The aim here is to find at which strain along [0001] under uniaxial stress the volume per atom of Al2SbAs (P3m1) comes to 25.878 Å³, within 0.020 Å³. I answer this with PET-OMat-S+D3(BJ) calculations in UPET. Calculations can be carried out only at the following settings: -1, 0, +1 and +2 %.

The initial calculation at +2 % resulted in 26.164 Å³. The value obtained so far was too high. Since stretching a crystal usually gives it more volume, I chose +1 % as the next setting, which gave 26.015 Å³. A linear estimate from the last two runs places the target near +0.1 %. I therefore ran at 0 %, the closest setting available, and obtained 25.870 Å³. The value at 0 %, 25.870 Å³, satisfies the target. This required three runs altogether.

The table below lists all the runs described above in the order in which I carried them out.

```
strain (%)	volume per atom (Å³)
2	26.164
1	26.015
0	25.870
```